Among 11 films with (100) faces that contain boron, I looked for one with a surface energy of 3.2 J/m² to within 0.1 J/m². The calculations were done with PBE in Quantum ESPRESSO 7.5, one candidate at a time.

The table below lists the mean nearest-neighbour distance for each candidate, taken from earlier calculations.

| candidate | crystal structure | film | mean nearest-neighbour distance (Å) |
|---|---|---|---|
| LiGeBO4(100) | I-4 | 9.1 Å | 1.578 |
| ScNbB2(100) | Pmn2_1 | 7.9 Å | 2.062 |
| Sr2MgB2O6(100) | C2/m | 12.0 Å | 1.670 |
| V3B2(100) | P4/mbm | 11.5 Å | 2.047 |
| Nb3B2(100) | P4/mbm | 12.4 Å | 2.179 |
| Mo3B2(100) | P4/mbm | 9.0 Å | 2.122 |
| B3AsN2(100) | C2/m | 10.8 Å | 1.595 |
| TiNbB2(100) | Pmn2_1 | 4.6 Å | 2.041 |
| NiPdB(100) | Pmn2_1 | 7.7 Å | 1.989 |
| MnCoB2(100) | Pmn2_1 | 4.5 Å | 1.946 |
| FeCoB2(100) | Pmn2_1 | 6.0 Å | 1.926 |

What helps here is that, for films with (100) faces that contain boron, earlier results show a larger mean nearest-neighbour distance mostly going with a higher surface energy. I picked candidates on that basis.

I started with ScNbB2(100), which gave 2.5 J/m².

Too low, so the search moved to a larger mean nearest-neighbour distance. The next candidate, Nb3B2(100) with 2.179 Å, gave 3.1 J/m².

That matches the target of 3.2 J/m² within the tolerance, so this is the crystal I was looking for. It took two runs to find it.